### Biaxial strain in the (100) plane required for a target volume per atom in AlCu (C2/m)

Calculations with PBE in the unnamed plane-wave code are used to find the biaxial strain in the (100) plane at which AlCu (C2/m) has a volume per atom of 14.41 Å³, within 0.02 Å³. Runs are restricted to 0, +0.8, +1.6 and +2.4 %.

The first run, at +0.8 %, gives 14.26 Å³. Because stretching a crystal usually gives it more volume, and the value so far is too low, the search was moved to +2.4 %. A value of 14.58 Å³ was found. A linear estimate from the last two runs places the target at about +1.55 %. The run is made at +1.6 %, the nearest available setting, and gives 14.41 Å³. This lies within the tolerance of the target, and the search is stopped here.